One by one, 12 crystals that contain sulfur can be calculated with PBEsol+D3(BJ) in SIESTA. The question is which of them has an effective electron mass of 0.17 mₑ, within 0.02 mₑ. Earlier calculations supply one number per candidate, the minimum direct gap:

```
candidate   structure  minimum direct gap (eV)
SnS2            Fd-3m                     1.03
Mg6Cd2SeS7         Cm                     2.44
Zn2CdHgS4        P3m1                     0.80
Zn6Cd2SeS7         Cm                     1.69
KLaS2            R-3m                     2.57
Li2CdSnS4       I-42m                     1.91
Cs4SeS4         P-43m                     1.55
ZnS          wurtzite                     2.54
SrCdS2O8         Amm2                     3.41
ZnHgS2             Cm                     0.71
Mg3Zn3Te5S       P3m1                     1.43
Zn3HgSe2S2       Pmm2                     0.86
```

Among crystals that contain sulfur, a larger minimum direct gap has mostly gone with a larger effective electron mass in earlier results, and the search uses this to pick candidates.

For KLaS2, the first candidate, the result is 0.57 mₑ.

Since the result is too high, the search turns to Li2CdSnS4, whose minimum direct gap is smaller at 1.91 eV. Its result is 0.24 mₑ.

A linear estimate from the last two results points to a minimum direct gap near 1.77 eV. The closest remaining candidate is Zn6Cd2SeS7, with 1.69 eV, and its result is 0.16 mₑ.

The value lies within the tolerance, which makes this crystal the answer to the search.